A wanted substitution energy among zinc-doped crystals that contain tellurium: search notes

Aim: find which of 10 zinc-doped crystals that contain tellurium reaches a substitution energy of 0.209 eV, give or take 0.030 eV. Method MACE-MPA-0+D3(BJ), program MACE 0.3.16, one crystal at a time.

From earlier calculations I already have the change in volume per atom of each candidate:

```
candidate  crystal structure                                                                 defect  change in volume (%)
InTe                P6_3/mmc                                             Zn-doped, cell of 32 atoms                 −0.51
GaAgTe2                I-42d                                             Zn-doped, cell of 32 atoms                 −0.63
Sb4Te5Se                R-3m                                             Zn-doped, cell of 30 atoms                 −1.80
Cd2TeSe                 P3m1                                             Zn-doped, cell of 32 atoms                 −1.37
Al4TeSe2S               P3m1  Zn-doped, +0.75% biaxial strain in the (0001) plane, cell of 32 atoms                  1.10
Al4Te2SeS               P3m1                                             Zn-doped, cell of 32 atoms                  0.34
GaTe                   P-6m2                                             Zn-doped, cell of 32 atoms                  0.50
Al4TeSeS2               P3m1                                             Zn-doped, cell of 32 atoms                 −0.46
Ga4Te3S                   Cm                                             Zn-doped, cell of 32 atoms                  0.27
BiSbTe3                  R3m                                             Zn-doped, cell of 35 atoms                 −1.44
```

I go by a trend from earlier results for zinc-doped crystals that contain tellurium: the ones with a larger change in volume per atom mostly also have a higher substitution energy.

I start with Zn-doped BiSbTe3: 0.124 eV.

Since the value is too low, I pick Zn-doped GaAgTe2, whose change in volume per atom is larger at −0.63 %. Result: −0.199 eV.

Against the rule of thumb, Zn-doped GaAgTe2 takes me further from the target. The change in volume per atom alone does not decide it, and I go on. Since the value is too low, I pick Zn-doped GaTe, whose change in volume per atom is larger at 0.50 %. Result: 0.201 eV.

That is the one. I stop here.